### Screening crystals of space group R3m that contain silicon for elastic constant C11

The aim is a crystal among 15 crystals of space group R3m that contain silicon whose elastic constant C11 is 207 GPa, within 9 GPa. The elastic constant C11 is obtained with PET-OMat-S in UPET 0.3.1 for one candidate after another. The following values of mean nearest-neighbour distance come from earlier calculations on the candidates.

| candidate | mean nearest-neighbour distance (Å) |
|---|---|
| SiGeSn3 | 2.632 |
| SiGe3C | 2.182 |
| CoPtRu2Si8 | 2.391 |
| TiTaSiC | 2.291 |
| Si7Ge2C | 2.244 |
| Si4Ge5Pb | 2.455 |
| Co3Si2SeS | 2.234 |
| Si7Sn3 | 2.462 |
| V2NiPdSi2 | 2.393 |
| Si3Ge2Sn5 | 2.594 |
| MoSiC2 | 1.931 |
| ZnSiSb2 | 2.618 |
| TiVSi | 2.439 |
| V2CoNiSi2 | 2.334 |
| Co2IrRuSi8 | 2.361 |

For crystals of space group R3m that contain silicon, earlier results link the mean nearest-neighbour distance to the elastic constant C11: where the mean nearest-neighbour distance is larger, the elastic constant C11 is mostly lower. The choice of candidates follows this.

Si4Ge5Pb comes first and gives an elastic constant C11 of 108 GPa. With the value too low, the next candidate is Co3Si2SeS, with a smaller mean nearest-neighbour distance (2.234 Å). It yields 225 GPa. A straight line through the last two results puts the target at a mean nearest-neighbour distance of about 2.268 Å. TiTaSiC comes nearest among those left, at 2.291 Å, and gives 251 GPa. The result for TiTaSiC moved away from the target, against the rule of thumb. So the mean nearest-neighbour distance is not all that counts, and the search goes on. With the value too high, the next candidate is V2NiPdSi2, with a larger mean nearest-neighbour distance (2.393 Å). It yields 177 GPa. The last two results, joined by a straight line, point to a mean nearest-neighbour distance of about 2.352 Å. Co2IrRuSi8, at 2.361 Å, is the closest left and gives 208 GPa. The crystal matches the target of 207 GPa. The search ends after five runs.